In this exercise, the minimum direct gap of 11 crystals of space group I-4 is calculated one candidate at a time, using PBEsol in VASP, until one comes within 0.1 eV of 2.8 eV.

Earlier calculations give the volume per atom of each candidate, as listed in the table below.

| candidate | volume per atom (Å³) |
|---|---|
| AlInCu2Te4 | 28.229 |
| AlAu2BSe4 | 21.124 |
| ScNO4 | 9.981 |
| CuAgHgSiS4 | 20.172 |
| ScHf2TaO8 | 10.740 |
| BaCdW2O8 | 14.473 |
| Si9Sn | 21.214 |
| ZnAg2SiTe4 | 28.966 |
| VBi2PO8 | 12.136 |
| CaIn2Te4 | 34.711 |
| Li2AlGaSe4 | 22.991 |

Earlier results for crystals of space group I-4 show that those with a larger volume per atom mostly have a smaller minimum direct gap, and we use this to guide the choice.

We start with AlInCu2Te4. Its minimum direct gap is calculated to be 0.5 eV. The value lies below the target, and the next choice is therefore VBi2PO8, with a smaller volume per atom of 12.136 Å³. Its result is 2.2 eV. This is too low, so the next candidate should have a smaller volume per atom: ScNO4, with 9.981 Å³. It gives 2.9 eV. This crystal meets the requirement, so no further candidates need to be checked.